On the dependence of the lattice parameter c of ZnH6C2 (P2_1/c) on pressure

For ZnH6C2 (P2_1/c), we seek the pressure that brings the lattice parameter c to 6.81 Å, allowing a deviation of 0.02 Å. The values come from unnamed-code calculations with rVV10. Calculations are available at 1, 2, 3 and 4 GPa and at no other settings.

A first calculation is made at 2 GPa and returns 6.98 Å. So far the result is too high. It is known that pressure usually shortens the lattice parameters, and this points the search toward 3 GPa. The value there is 6.87 Å.

A linear estimate from the last two results puts the target near 3.5 GPa. The closest setting that can be used is 4 GPa, where the result is 6.78 Å. For the target of 6.81 Å, the search ends without a match. The adjacent settings 3 GPa and 4 GPa fall on either side of it, neither within the tolerance. Closest is 4 GPa, at 6.78 Å, and a straight line between the two results meets the target near 3.7 GPa.